The aim is to find the pressure at which the mean nearest-neighbour distance of Al2AsP (P3m1) reaches 2.377 Å, within 0.001 Å. This is determined from GFN1-xTB calculations in tblite 0.8.0. The available settings are limited to 0, 0.5, 1, 1.5 and 2 GPa.

The search begins at 0 GPa, which gives 2.394 Å. The next run uses 1 GPa and gives 2.382 Å. It was chosen because the value so far is too high and pressure usually brings the atoms closer together.

Fitting a straight line to the last two results puts the target near 1.42 GPa. The run is made at 1.5 GPa, the nearest available setting, giving 2.377 Å. With this result the target of 2.377 Å is met within the tolerance, after three runs in total.